The aim here is to find the biaxial strain in the (110) plane at which Si2Sn (I-4m2) has a maximum zone-centre phonon frequency without LO shift of 441.84 cm⁻¹, give or take 0.60 cm⁻¹, using calculations with LDA in CP2K. Only certain settings are open to the calculations here, namely -1.6, -0.8, 0, +0.8 and +1.6 %.

A first calculation at 0 % comes out at 447.77 cm⁻¹.

That is too high, and a single run does not show which way to go, so a second is made at +0.8 %. It gives 444.78 cm⁻¹.

The linear estimate from the two latest runs is about +1.59 %. Running at +1.6 %, the nearest possible setting, gives 441.55 cm⁻¹.

That lies within the tolerance, and no further runs are needed.